Calculations with r2SCAN in VASP 6.6.1, one candidate at a time, are used to find which of 11 films that contain sulfur has an ionisation energy of 5.41 eV, allowing 0.07 eV. For every candidate, the mean nearest-neighbour distance is known from previous calculations, as the following table shows.

```json
[
  {"candidate": "MgPbS2(010)", "crystal structure": "Pmmn", "film": "11.4 Å", "mean nearest-neighbour distance (Å)": 2.613},
  {"candidate": "MgCdS2(11-20)", "crystal structure": "P3m1", "film": "8.2 Å", "mean nearest-neighbour distance (Å)": 2.420},
  {"candidate": "AlCuS2(110)", "crystal structure": "I-42d", "film": "3.7 Å", "mean nearest-neighbour distance (Å)": 2.204},
  {"candidate": "Cd3Se2S(100)", "crystal structure": "Imm2", "film": "8.6 Å", "mean nearest-neighbour distance (Å)": 2.539},
  {"candidate": "Hg2TeS(11-20)", "crystal structure": "R3m", "film": "8.8 Å", "mean nearest-neighbour distance (Å)": 2.573},
  {"candidate": "HfTiS4(010)", "crystal structure": "Pc", "film": "12.4 Å", "mean nearest-neighbour distance (Å)": 2.389},
  {"candidate": "PbSO3(010)", "crystal structure": "P2_1/m", "film": "8.1 Å", "mean nearest-neighbour distance (Å)": 1.728},
  {"candidate": "Lu2S3(0001)", "crystal structure": "R-3c", "film": "6.0 Å", "mean nearest-neighbour distance (Å)": 2.511},
  {"candidate": "CuAgS(010)", "crystal structure": "Pnma", "film": "4.0 Å", "mean nearest-neighbour distance (Å)": 2.236},
  {"candidate": "Sr2SeS(110)", "crystal structure": "P4/mmm", "film": "12.4 Å", "mean nearest-neighbour distance (Å)": 3.029},
  {"candidate": "RbKS3(100)", "crystal structure": "Cmc2_1", "film": "11.0 Å", "mean nearest-neighbour distance (Å)": 2.521}
]
```

In earlier calculations on films that contain sulfur, a larger mean nearest-neighbour distance has mostly been accompanied by a lower ionisation energy, which gives the search a sensible direction.

For Cd3Se2S(100), the first crystal tried, the result is 6.08 eV. That is too high, so the next candidate should have a larger mean nearest-neighbour distance: Sr2SeS(110), with 3.029 Å. It gives 4.77 eV. The value lies below the target. A smaller mean nearest-neighbour distance is needed, and MgPbS2(010), with 2.613 Å, gives 4.74 eV. MgPbS2(010) breaks the rule of thumb by moving away from the target, so more than the mean nearest-neighbour distance must be at work. The search continues nonetheless. Since the value is below the target, the search moves to a crystal with a smaller mean nearest-neighbour distance, namely Hg2TeS(11-20) (2.573 Å), which gives 5.39 eV. With that, the target of 5.41 eV is met within the tolerance, and the search has found its crystal after four runs.